With r2SCAN in the unnamed code, the transverse speed of sound of 12 crystals of three elements is calculated in turn to find one within 0.100 km/s of 3.400 km/s.

The table lists the mean nearest-neighbour distance of each candidate from earlier calculations.

<table>
<tr><th>candidate</th><th>mean nearest-neighbour distance (Å)</th></tr>
<tr><td>In2SbAs (Pmm2)</td><td>2.707</td></tr>
<tr><td>In2SbAs (P-4m2)</td><td>2.714</td></tr>
<tr><td>Li2ZrF6 (P-31m)</td><td>2.007</td></tr>
<tr><td>ZnCdO2 (Cm)</td><td>2.021</td></tr>
<tr><td>BaGeO3 (cubic perovskite)</td><td>2.121</td></tr>
<tr><td>Sc2InN3 (I4/mmm)</td><td>2.230</td></tr>
<tr><td>Ga2In5As7 (R3m)</td><td>2.560</td></tr>
<tr><td>GaIn6Sb7 (R3)</td><td>2.773</td></tr>
<tr><td>Y2CuO4 (I4/mmm)</td><td>2.103</td></tr>
<tr><td>In4Bi3As (P-43m)</td><td>2.785</td></tr>
<tr><td>SrGeO3 (cubic perovskite)</td><td>2.059</td></tr>
<tr><td>GaIn6As7 (R3)</td><td>2.577</td></tr>
</table>

The choice is guided by earlier results for crystals of three elements: where the mean nearest-neighbour distance is larger, values of transverse speed of sound are mostly lower.

The search starts with ZnCdO2: 2.056 km/s.

The value is too low, so Li2ZrF6 is tried next for its smaller mean nearest-neighbour distance of 2.007 Å. It gives 3.349 km/s.

This crystal is the one looked for, found after two runs.